The runs below search 13 crystals of four elements for one with a longitudinal speed of sound of 4.43 km/s, within 0.10 km/s. Candidates are taken in turn, and each is calculated with PET-OMAD-S in UPET 0.3.1.

The known mean atomic masses of the candidates are given in the table that follows.

<table>
<tr><th>candidate</th><th>structure</th><th>mean atomic mass (u)</th></tr>
<tr><td>ZrHf2Si3N8</td><td>P1</td><td>46</td></tr>
<tr><td>CaZnGaPt</td><td>R3m</td><td>93</td></tr>
<tr><td>InBPN</td><td>R3m</td><td>43</td></tr>
<tr><td>AlIn2SbAs2</td><td>Imm2</td><td>88</td></tr>
<tr><td>Ti3Ta2Nb2N7</td><td>R3m</td><td>56</td></tr>
<tr><td>TaVMoP3</td><td>P-6</td><td>70</td></tr>
<tr><td>ZrHf2MoN4</td><td>P3m1</td><td>75</td></tr>
<tr><td>LuBi2IO4</td><td>P4/mmm</td><td>98</td></tr>
<tr><td>InBSbAs</td><td>R3m</td><td>81</td></tr>
<tr><td>Mg3ZnSn2O8</td><td>R-3m</td><td>36</td></tr>
<tr><td>Hf2TiCN2</td><td>P3m1</td><td>74</td></tr>
<tr><td>GaIn3As3N</td><td>Pm</td><td>82</td></tr>
<tr><td>Ca6Sb3Br2Cl</td><td>P31m</td><td>67</td></tr>
</table>

For crystals of four elements, earlier results show that the mean atomic mass and the longitudinal speed of sound mostly move in opposite directions, with a higher mean atomic mass usually meaning a lower longitudinal speed of sound. This pattern guided which candidates were tried.

Calculating ZrHf2MoN4 first yields a longitudinal speed of sound of 6.25 km/s.

The result is too high. A crystal with a higher mean atomic mass is chosen next, namely LuBi2IO4, with 98 u, and the calculation gives 3.59 km/s.

A straight line through the last two results puts the target at a mean atomic mass of about 91 u. Of the candidates left, CaZnGaPt comes closest, with 93 u, and gives 3.62 km/s.

To bring the value up, the search turns to GaIn3As3N, which has a lower mean atomic mass of 82 u. Its result is 4.28 km/s.

The last two results, joined by a straight line, point to a mean atomic mass of about 80 u. Since InBSbAs comes nearest among those left, with 81 u, it is calculated next and gives 4.44 km/s.

That result matches the target of 4.43 km/s, so this crystal is the one that was sought.